A target density among crystals that contain cobalt

Problem: which of 17 crystals that contain cobalt has a density of 8.58 g/cm³, within 0.10 g/cm³? The density is calculated with MEAM in LAMMPS, one candidate at a time.

For each candidate, the mean atomic mass is already available:

<table>
<tr><th>candidate</th><th>mean atomic mass (u)</th></tr>
<tr><td>MnCo3 (P-6m2)</td><td>57.9</td></tr>
<tr><td>Al4CoNi3 (Im-3m)</td><td>42.9</td></tr>
<tr><td>MnCoNi6 (C2/m)</td><td>58.3</td></tr>
<tr><td>Al3CoNi2 (Cmmm)</td><td>42.9</td></tr>
<tr><td>CoNi3 (P6_3/mmc)</td><td>58.8</td></tr>
<tr><td>CoNi2 (C2/m)</td><td>58.8</td></tr>
<tr><td>Co6Pd (P-3m1)</td><td>65.7</td></tr>
<tr><td>CoCu (P4/mmm)</td><td>61.2</td></tr>
<tr><td>Al3Co (P-6m2)</td><td>35.0</td></tr>
<tr><td>Fe3Co2 (I4/mmm)</td><td>57.1</td></tr>
<tr><td>MnFe3CoNi3 (Amm2)</td><td>57.2</td></tr>
<tr><td>FeCo (Cmm2)</td><td>57.4</td></tr>
<tr><td>Fe3Co3Ni2 (Pmmm)</td><td>57.7</td></tr>
<tr><td>FeCoNi6 (P4/mmm)</td><td>58.4</td></tr>
<tr><td>MnFe3Co2 (P4/mmm)</td><td>56.7</td></tr>
<tr><td>CoCu (NiAs type)</td><td>61.2</td></tr>
<tr><td>CoNi3 (I4/mmm)</td><td>58.8</td></tr>
</table>

Within crystals that contain cobalt, earlier results show that candidates with a higher mean atomic mass mostly have a higher density. The next candidate is chosen accordingly. For FeCo, the first candidate, the calculated density is 8.36 g/cm³. The value is below the target. The next candidate, CoNi3 (P6_3/mmc), has a higher mean atomic mass of 58.8 u and yields 8.86 g/cm³. Since the value exceeds the target, we move to a lower mean atomic mass and take Fe3Co3Ni2, whose mean atomic mass is 57.7 u. The result is 8.47 g/cm³. To raise the result, MnCoNi6 is taken next, with a higher mean atomic mass of 58.3 u. It gives 8.68 g/cm³. This is the crystal that was looked for. The search took four runs.